At which pressure does the maximum zone-centre phonon frequency without LO shift of Ge (P6_3/mmc) come to 298.78 cm⁻¹, within 1.00 cm⁻¹? We answered this with PET-MAD-S 1.6 calculations in UPET. Only 0, 1.5, 3 and 4.5 GPa are available as settings for the runs.

Starting at 4.5 GPa, we obtain 313.82 cm⁻¹. The first run, at one end of the range of settings, gave a value above the target. All remaining settings lay on one side of it. We therefore ran 1.5 GPa next, which gave 298.39 cm⁻¹. The result is close enough to 298.78 cm⁻¹, so no further runs were needed.